This entry searches 10 crystals that contain carbon for one with a maximum zone-centre phonon frequency without LO shift of 668.66 cm⁻¹, within 10.00 cm⁻¹. Candidates are calculated one by one with PBEsol in the unnamed plane-wave code.

For every candidate, the mean atomic mass is already known. It is listed below.

```
candidate	mean atomic mass (u)
Ti2TaC2N (P-3m1)	52.5
Ta2VMoC2 (P3m1)	88.8
YAlCO (P6_3mc)	36.0
SrHfC4 (C2/m)	52.4
TiSiC (I-4m2)	29.3
NbAlWC (P-6m2)	78.9
Mo2GeC (P-6m2)	69.1
TaGeC2 (R3m)	69.4
VWSiC (Pmm2)	68.7
Zr2Nb2CN3 (P4mm)	52.8
```

For crystals that contain carbon, earlier results indicate that the maximum zone-centre phonon frequency without LO shift is mostly lower where the mean atomic mass is higher. The search uses this to decide which candidate to try. First candidate: SrHfC4, with 1596.18 cm⁻¹. This is too high. The next candidate is NbAlWC, whose mean atomic mass is higher, at 78.9 u. It gives 671.60 cm⁻¹. This crystal meets the target. Done.